Matching a required density across crystals that contain aluminium

Using SOGGA in VASP 6.6.1, we calculated the density for one candidate at a time in order to find which of 12 crystals that contain aluminium reaches 15.9 g/cm³ within 0.4 g/cm³. The candidates and their known mean atomic masses are listed in the table below.

```
candidate          mean atomic mass (u)
AlRe2 (I4/mmm)                   133.13
Ti6AlSnC2 (Fm-3m)                 45.69
MnAl2Re3 (Amm2)                  111.26
Mn3Al2Re (Amm2)                   67.50
Al3InSe4 (Pm-3m)                  63.96
Al4CoNi2Cu (Pmmm)                 43.47
Al3Ru3W2 (P-6m2)                  93.98
NbAl6Mo (P4/mmm)                  43.84
AlGaCo2 (Heusler)                 53.64
AlSe (rock salt)                  52.98
Al2O3 (R-3c)                      20.39
AlWSe2S2 (Cmmm)                   72.15
```

Earlier data for crystals that contain aluminium suggest that the mean atomic mass and the density vary together: where the mean atomic mass is higher, the density is mostly higher as well. The choice of candidates followed this pattern. The initial candidate was Al4CoNi2Cu, whose density came out at 6.1 g/cm³. With the result below the target, the search moved to AlRe2, whose mean atomic mass is higher at 133.13 u, and obtained 15.8 g/cm³. This crystal thus satisfies the target of 15.9 g/cm³ and concludes the search.